## Selecting from crystals that contain aluminium by bulk modulus

Among 14 crystals that contain aluminium, a crystal with a bulk modulus of 105 GPa, within 5 GPa, is sought. Candidates are calculated one after another with PBE, using VASP. Values of the formation energy from earlier calculations are available for all candidates and are collected below.

| candidate | structure | formation energy (eV/atom) |
|---|---|---|
| Al3InSb2P2 | Pmm2 | -0.262 |
| Al2BiAs | P-4m2 | -0.153 |
| Sc3AlC | Pm-3m | -0.621 |
| AlInCu2S4 | P-3m1 | -0.516 |
| Al3InSb2As2 | Cmm2 | -0.250 |
| ScAlGaN3 | Imm2 | -0.965 |
| AlGaIn2Sb4 | Cm | -0.123 |
| Li3Al2GaO6 | P31m | -2.287 |
| Al3AsN2 | P3m1 | -0.711 |
| Al3NiCu | P3m1 | -0.427 |
| AlGaIn2Sb4 | Pmm2 | -0.128 |
| Al3Ni2Rh | P-3m1 | -0.766 |
| Al4SbAsP2 | Pmm2 | -0.431 |
| Al2GaAsN2 | P3m1 | -0.434 |

Among crystals that contain aluminium, earlier results indicate that a higher formation energy mostly goes with a lower bulk modulus. The search uses this as a guide.

The first crystal taken up is AlGaIn2Sb4 (Pmm2), and its bulk modulus is found to be 41 GPa. To bring the result up, a candidate with a lower formation energy is needed. The next calculation is for Al3Ni2Rh, with a formation energy of -0.766 eV/atom, and gives 169 GPa. The straight line defined by the two most recent results reaches the target at a formation energy near -0.447 eV/atom. Accordingly, Al2GaAsN2 is calculated next, its formation energy of -0.434 eV/atom being the closest among those left. The result is 106 GPa. The result matches the target of 105 GPa within the tolerance, so this crystal is the one sought, found after three runs.